We determine the shear strain between [110] and [001] at which the mean nearest-neighbour distance of AlP (zinc blende) reaches 2.374 Å to within 0.001 Å, using PET-OMat-S calculations performed with UPET 0.3.1. In the present work, only the settings 0, +0.75, +1.5 and +2.25 % were accessible to calculation.

A first calculation is made at 0 %, giving 2.385 Å. A result that is too high at the outermost setting leaves only one direction open. The subsequent run therefore used +1.5 %, for which the value was 2.378 Å. A straight line through the last two runs reaches the target at approximately +2.36 %. The nearest available setting, +2.25 %, gives 2.374 Å. The result agrees with the target of 2.374 Å within the tolerance, which concludes the search.